Which of 13 films with (11-20) faces that contain tin has an electron affinity of 3.386 eV, within 0.030 eV? The electron affinity is calculated for one candidate at a time, with PBEsol in the unnamed code.

The following table gives the band gap of each candidate. All values come from earlier calculations.

```
candidate,crystal structure,film,band gap (eV)
GeSn5C4(11-20),R3m,7.5 Å,0.411
Li2SnN2(11-20),P-3m1,9.8 Å,0.801
SiGeSn(11-20),P3m1,"6.2 Å, H-capped",1.265
Ge2Sn(11-20),P3m1,"8.5 Å, H-capped",0.690
SnC(11-20),wurtzite,"7.1 Å, H-capped",2.570
Ge2Sn3C(11-20),P3m1,4.1 Å,0.407
Si3GeSnC3(11-20),R3m,6.7 Å,0.254
MgSnAs2(11-20),R3m,4.3 Å,1.250
GeSn4Te5(11-20),R-3m,4.4 Å,0.565
Si2GeSn(11-20),R3m,"6.1 Å, H-capped",1.335
Hg5Ge3Sn2S5(11-20),–,"9 Å, Sn at the surface",0.555
GeSnTeSe(11-20),R3m,6.3 Å,0.334
SiGe2Sn(11-20),P3m1,"8.2 Å, H-capped",1.181
```

Guide for this search: among films with (11-20) faces that contain tin, those with a larger band gap mostly have a smaller electron affinity. This comes from earlier results.

Candidate 1 is MgSnAs2(11-20). The calculated electron affinity is 4.174 eV. The result is above the target. SnC(11-20) has a larger band gap (2.570 eV) and is tried next. It gives 2.201 eV. The result is below the target. SiGeSn(11-20) has a smaller band gap (1.265 eV) and is tried next. It gives 3.402 eV. This is the crystal the search was for. The search ends.